We want the pressure at which TiSiO4 (P-3m1) has a density of 1.966 g/cm³, to within 0.006 g/cm³, and we find it with PBE calculations in Quantum ESPRESSO. Runs are possible at 0, 2, 4, 6 and 8 GPa, and at no other settings.

The first run, at 0 GPa, gives 1.882 g/cm³. The value so far is too low. Since pressure raises the density, the next setting to try is 4 GPa, which gives 1.948 g/cm³. The linear estimate from the last two runs is about 5.1 GPa. The nearest setting to that is 6 GPa, and the run there gives 1.979 g/cm³. Neither 4 GPa nor 6 GPa works. These neighbouring settings give results on either side of the target of 1.966 g/cm³, but both fall outside the tolerance. The best we can do is 6 GPa, which gives 1.979 g/cm³, while a straight line between the two results crosses the target at about 5.2 GPa.